A maximum zone-centre phonon frequency without LO shift of 249 cm⁻¹, within 10 cm⁻¹, is sought among 12 crystals that contain platinum. The maximum zone-centre phonon frequency without LO shift of each candidate is obtained separately from a MACE-MPA-0 calculation in MACE. The candidates are listed below together with their known mean atomic mass.

```
candidate         mean atomic mass (u)
Al3Cu4AgPt2 (Cm)                  83.3
AuPt (R-3m)                      196.0
PtRhPb4 (Cmme)                   187.8
CoCuPt (I4mm)                    105.9
PtIrSi2 (P2_1/m)                 110.9
Cu5Pt (P-3m1)                     85.5
MnFeNi5Pt (Pmmm)                  74.9
La2PtSiO6 (R-3)                   59.7
ZrNi2PtSi4 (Pm)                   64.5
PtIrW2 (Pmm2)                    188.7
ScPtSn2 (P4/mmm)                 119.4
Ni3PtGe4 (Pm)                     82.7
```

For crystals that contain platinum, earlier calculations indicate that where the mean atomic mass is higher, the maximum zone-centre phonon frequency without LO shift is mostly lower. This trend steers the search.

The search opens with PtRhPb4, for which the result is 113 cm⁻¹. To bring the result up, a crystal with a lower mean atomic mass is needed, and ScPtSn2, with a mean atomic mass of 119.4 u, gives 199 cm⁻¹. By a linear estimate from the last two results, the target corresponds to a mean atomic mass near 79.6 u. The closest remaining candidate is Ni3PtGe4 (82.7 u), which yields 256 cm⁻¹. This meets the target of 249 cm⁻¹ within the tolerance, so this crystal is the match, after three runs.